The aim of this search is to find the thickness of a film with (010) faces at which the mean nearest-neighbour distance of TaWSi4 (Cmmm) reaches 2.5763 Å, within 0.0030 Å. The question is answered with PBEsol calculations in the unnamed code. It should be kept in mind that the runs are restricted to the settings 4, 8, 11.9 and 15.9 Å.

The initial run is made at 11.9 Å and gives 2.5604 Å. The result so far is too low, but with only one point the direction of change is not yet known. A second run at 15.9 Å gives 2.5766 Å. This result lies close enough to the target, so no further runs are needed.